Goal of this workflow: a minimum direct gap of 4.53 eV (within 0.01 eV) for ZrHf3O8 (P-42m), reached by adjusting the biaxial strain in the (001) plane. Each run is a PBE calculation in CP2K. The set of settings that can be run is fixed to -0.5, 0, +0.5 and +1 %.

Running at +1 % first, we obtain 4.34 eV. With the first run at the end of the range already too low, every remaining candidate lies on one side. The workflow picks 0 % and obtains 4.49 eV. Drawing a straight line through the last two points puts the target near -0.27 %. We run at -0.5 %, the closest setting we can use, and get 4.53 eV. This meets the target within the tolerance. The search took three runs in total.